We want to find, among 12 crystals that contain aluminium, one whose band gap is 7.963 eV to within 0.300 eV. Each candidate is calculated in turn with mBJ in VASP. All structures were first relaxed with LDA and then used as they were.

For each candidate, the mean atomic mass is known in advance, as listed here.

| candidate | structure | mean atomic mass (u) |
|---|---|---|
| Al2O3 | R-3 | 20.4 |
| Al2Te3 | Cc | 87.4 |
| TaAlPb2O6 | P4/mmm | 71.8 |
| LiAlO2 | R-3m | 16.5 |
| AlAgO2 | R-3m | 41.7 |
| Al2O3 | R-3c | 20.4 |
| TaAlGe2O6 | Fm-3m | 44.9 |
| AlSb | wurtzite | 74.4 |
| Al2GaInO6 | R3 | 33.5 |
| AlGaO3 | R32 | 28.9 |
| Sc3Al2InN6 | C2/m | 32.3 |
| Al2InSb3 | P3m1 | 89.0 |

Earlier results for crystals that contain aluminium show that those with a higher mean atomic mass mostly have a smaller band gap. This guides the choice of the next candidate.

A first calculation for AlSb yields a band gap of 1.593 eV. The result is too low. Following the rule of thumb, we pick LiAlO2, which has a lower mean atomic mass of 16.5 u, and obtain 8.705 eV. The value lies above the target, so the next candidate should have a higher mean atomic mass. We choose Al2O3 (R-3c) (20.4 u) and obtain 8.140 eV. This crystal is the one we were looking for, found after three runs.